Target maximum zone-centre phonon frequency without LO shift for Al2In (I4/mmm): search over pressure

For Al2In (I4/mmm), we look for the pressure at which the maximum zone-centre phonon frequency without LO shift equals 279 cm⁻¹ to within 7 cm⁻¹. Each run uses PET-OMAD-S in UPET 0.3.1. The available runs cover 0, 4, 8 and 12 GPa and no other settings.

The search begins at 4 GPa, which gives 294 cm⁻¹. This is too high, and one run does not show which way to go. A second run at 8 GPa gives 314 cm⁻¹. From the last two runs, a linear estimate gives 1.0 GPa. At 0 GPa, the closest available setting, the result is 257 cm⁻¹. Between the neighbouring settings 0 GPa and 4 GPa, the result passes 279 cm⁻¹, but neither setting lands within the tolerance. The best available is 4 GPa, which gives 294 cm⁻¹. Interpolating linearly between the two results gives an estimate of about 2.4 GPa.

Below, the runs described above are listed in the sequence in which they were made.

| pressure (GPa) | max. phonon at Γ, no LO shift (cm⁻¹) |
|---|---|
| 4 | 294 |
| 8 | 314 |
| 0 | 257 |